Among 12 crystals of space group Pmmm that contain platinum, one with a degree of spin polarisation near the Fermi level of 55.2 % is sought. The tolerance is 2.0 %. Calculations use PBEsol in GPAW 26.7.0 and cover one candidate per run.

Input data: the mean nearest-neighbour distance of each candidate, from earlier calculations.

```json
[
  {"candidate": "MnFePt2", "mean nearest-neighbour distance (Å)": 2.672},
  {"candidate": "FeCoPtRh", "mean nearest-neighbour distance (Å)": 2.613},
  {"candidate": "FePd2Pt", "mean nearest-neighbour distance (Å)": 2.670},
  {"candidate": "MnFe2Ni2Pt3", "mean nearest-neighbour distance (Å)": 2.617},
  {"candidate": "Mn2NiPt", "mean nearest-neighbour distance (Å)": 2.569},
  {"candidate": "Fe2Ni2Pt3Ir", "mean nearest-neighbour distance (Å)": 2.612},
  {"candidate": "MnFeCoPt", "mean nearest-neighbour distance (Å)": 2.544},
  {"candidate": "Fe2Ni2CuPt3", "mean nearest-neighbour distance (Å)": 2.601},
  {"candidate": "CoCu2Pt", "mean nearest-neighbour distance (Å)": 2.519},
  {"candidate": "AlCo2Pt", "mean nearest-neighbour distance (Å)": 2.512},
  {"candidate": "FeNi2Pt", "mean nearest-neighbour distance (Å)": 2.503},
  {"candidate": "AlCoNiPt", "mean nearest-neighbour distance (Å)": 2.575}
]
```

Earlier results cover crystals of space group Pmmm that contain platinum. Within this group, the degree of spin polarisation near the Fermi level is mostly lower when the mean nearest-neighbour distance is larger. This trend guides the next choice.

Run 1: FePd2Pt. Result: 30.4 %. The value lies below the target. So the next candidate should have a smaller mean nearest-neighbour distance. Fe2Ni2CuPt3 is chosen, at 2.601 Å. Its result is 55.2 %. This is the crystal looked for. The search concludes.